**The biaxial strain in the (001) plane at which TiNbSi4 (F222) reaches a target density**

The question is which biaxial strain in the (001) plane gives TiNbSi4 (F222) a density of 4.885 g/cm³, within 0.009 g/cm³. It is answered by calculations with PET-OMat-S, carried out in UPET. Calculations are available only at the following settings: -2.25, -1.5, -0.75 and 0 %.

A first calculation at 0 % gives 4.831 g/cm³.

Because stretching a crystal usually lowers its density, a value that is too low points the search towards -0.75 %, where the result is 4.891 g/cm³. That is close enough to 4.885 g/cm³, and no further runs are made. In total two runs were needed.